Among 13 films with (11-20) faces that contain phosphorus, we want the one whose ionisation energy lies within 0.090 eV of 6.023 eV. We calculate the ionisation energy for one candidate at a time with HSE06, using VASP 6.6.1. The structures used here were first relaxed with PBEsol. The tabulated values were then calculated on those fixed structures. Earlier calculations give the following values of band gap for the candidates:

| candidate | crystal structure | film | band gap (eV) |
|---|---|---|---|
| GaTlAsP(11-20) | R3m | 6.2 Å | 0.95 |
| AlGaSbP(11-20) | P3m1 | 16.4 Å | 1.10 |
| SrCd2SbP(11-20) | – | 9 Å, P at the surface | 1.14 |
| Al4AsP3(11-20) | R3m | 5.9 Å | 0.96 |
| RbKZn2P2(11-20) | – | 8 Å, Rb at the surface | 2.04 |
| AlGaInP3(11-20) | P3m1 | 7.9 Å | 2.02 |
| BiP(11-20) | R3m | 12.2 Å | 0.48 |
| Al3In2P5(11-20) | R3m | 4.0 Å | 2.76 |
| In4BiSbP2(11-20) | – | 9 Å, Bi at the surface | 1.47 |
| Ga2InAs2P(11-20) | P3m1 | 8.1 Å | 1.78 |
| Ga4InP5(11-20) | R3m | 3.9 Å | 2.53 |
| In4AsP3(11-20) | – | 10 Å, As at the surface | 1.59 |
| AlInP2(11-20) | P3m1 | 4.0 Å | 2.83 |

We rely on a trend seen earlier for films with (11-20) faces that contain phosphorus: where the band gap is larger, the ionisation energy is mostly higher as well. This helps decide which candidate comes next.

1. Run 1: RbKZn2P2(11-20), giving 3.849 eV.
2. The result falls short, so we pick AlInP2(11-20), with a larger band gap of 2.83 eV. Its result is 6.245 eV.
3. A straight line through the last two results suggests a band gap near 2.76 eV. Al3In2P5(11-20), at 2.76 eV, is the nearest remaining candidate and yields 6.217 eV.
4. Too high. We move to a crystal with a smaller band gap, namely Ga4InP5(11-20) (2.53 eV), which gives 5.983 eV.

That result is within the tolerance, so this crystal is the one sought.